To find a formation energy of -0.398 eV/atom, within 0.030 eV/atom, among 11 crystals that contain copper, we calculate the formation energy of single candidates in turn, with PBE in VASP.

Earlier calculations give the following values of mean nearest-neighbour distance for the candidates.

| candidate | structure | mean nearest-neighbour distance (Å) |
|---|---|---|
| InCuPtSn | F-43m | 2.9184 |
| AlCuPtAs | Pmn2_1 | 2.4777 |
| Li4CuAgBi2 | R3m | 2.8455 |
| Cu2AgSn | P4/mmm | 2.7897 |
| Cu3As | Cu3Au type | 2.6547 |
| MnCu2SnS4 | I-42m | 2.3498 |
| YInCu2 | Heusler | 2.8823 |
| ZnCdCu2O4 | P4/mmm | 2.2181 |
| Li4Cu2GeSb | P-4m2 | 2.6260 |
| AlCuPt2 | P4/mmm | 2.6673 |
| NiCu5Sn2 | Pmm2 | 2.6309 |

A useful guide comes from earlier results for crystals that contain copper. Those with a larger mean nearest-neighbour distance mostly have a higher formation energy, so we pick candidates with this in mind.

1. The first candidate is Cu3As, and its formation energy comes out as 0.033 eV/atom.
2. The result is above the target. We therefore try MnCu2SnS4, with a smaller mean nearest-neighbour distance of 2.3498 Å, and obtain -0.411 eV/atom.

The search is finished, since this crystal comes close enough to -0.398 eV/atom. It took two runs.